This section concerns the biaxial strain in the (001) plane needed for the strain normal to the plane of TaC (rock salt) to reach -0.44 %, within a tolerance of 0.04 %. I ran rVV10 calculations in Quantum ESPRESSO at successive settings. Calculations can be carried out only at the following settings: -1.6, -0.8, +0.8 and +1.6 %.

My first run used -0.8 % and gave a value of 0.22 %. It is known that a crystal that is stretched in a plane usually gets thinner across it. As my value so far was too high, I moved to +0.8 %, where the calculation gave -0.22 %. The last two runs, joined by a straight line, point to about +1.60 %. At +1.6 %, the closest available setting, I obtained -0.45 %. This lies within the tolerance around the target of -0.44 %, so I ended the search after three runs.